# The electron affinity of films that contain selenium: finding a suitable crystal

In this exercise, the electron affinity of 11 films that contain selenium is calculated candidate by candidate with PBEsol in the unnamed code, until one is found at 4.8 eV within 0.1 eV.

Earlier work has established the band gap of all candidates. The values are as follows.

| candidate | crystal structure | film | band gap (eV) |
|---|---|---|---|
| Zn5Te2Se2S(11-20) | R3m | 8.1 Å | 1.83 |
| Zn4CdTeSe4(010) | Imm2 | 6.2 Å | 1.11 |
| Pb5Te2Se2S(11-20) | R3m | 6.6 Å | 0.51 |
| ZnCdHg4Se6(010) | Cm | 19.2 Å | 0.26 |
| NaAuSe(11-20) | P6_3/mmc | 8.8 Å | 1.98 |
| ZnCdSeS(11-20) | R3m | 12.0 Å | 1.43 |
| Zn4SeS3(11-20) | P3m1 | 5.7 Å | 2.66 |
| CuBSe2(110) | I-42d | 5.6 Å | 0.64 |
| Zn5TeSe2S2(100) | Imm2 | 6.0 Å | 1.42 |
| Sr5TeSe4(100) | I4/m | 14.9 Å | 1.85 |
| ZnHg3Te2Se2(010) | Cm | 10.9 Å | 0.55 |

The choice is guided by a tendency seen in earlier results for films that contain selenium: a larger band gap mostly goes with a smaller electron affinity.

For ZnCdSeS(11-20), the first candidate, the electron affinity is found to be 4.2 eV.

The result falls short of the target. We therefore turn to CuBSe2(110), whose band gap is smaller at 0.64 eV, and obtain 4.8 eV.

The result matches the target of 4.8 eV within the tolerance, so this is the crystal we were looking for.